For Co2PtIr (C2/m), we search for the biaxial strain in the (001) plane that yields a net spin moment per atom of 0.964 μB, allowing a deviation of 0.004 μB. Each trial is a calculation with PBEsol in VASP 6.6.1. A run is possible at each of -1, 0, +1 and +2 %, and these are the only settings we can use.

We begin at 0 %, where the calculation yields 0.995 μB.

So far the value is above the target. To learn which way to go, we make a second run at +1 %, and it returns 1.024 μB.

From the last two points, a straight line hits the target at about -1.1 %. Running at -1 %, as close as the settings allow, yields 0.965 μB.

Since this is within the tolerance, no further runs are needed, and the search ends after three runs.